Matching a chosen longitudinal speed of sound within crystals of four elements

This search goes through 11 crystals of four elements one at a time, calculating the longitudinal speed of sound with SevenNet-0+D3(BJ) in SevenNet, until one reaches 6.6 km/s within 0.2 km/s. Below, for each candidate, is its mean atomic mass, which is known beforehand.

\begin{tabular}{lrr}
\hline
candidate & structure & mean atomic mass (u) \\
\hline
AlIn2AsN2 & Cm & 59.9 \\
YSc4AlN6 & Cm & 31.6 \\
Cs2GePbCl6 & Fm-3m & 75.8 \\
AlGaIn2O6 & P-6m2 & 42.2 \\
CuBSeS & P-4 & 46.3 \\
Sr2HfSnO6 & C2/m & 56.8 \\
TaIn2SbO8 & Cm & 55.0 \\
Mg2SiGeO6 & R3 & 24.5 \\
In4SiGe3O14 & R-3m & 42.2 \\
AlGa3In2N6 & P3m1 & 45.8 \\
LaGd3Pt4Bi4 & P-43m & 185.6 \\
\hline
\end{tabular}

Among crystals of four elements, a higher mean atomic mass has mostly gone with a lower longitudinal speed of sound in earlier results. The search uses this as a guide.

Starting with Sr2HfSnO6: 6.0 km/s.

Too low. Moving to a lower mean atomic mass, we try AlGaIn2O6 (42.2 u), which gives 6.7 km/s.

That matches the target of 6.6 km/s. Search closed after two runs.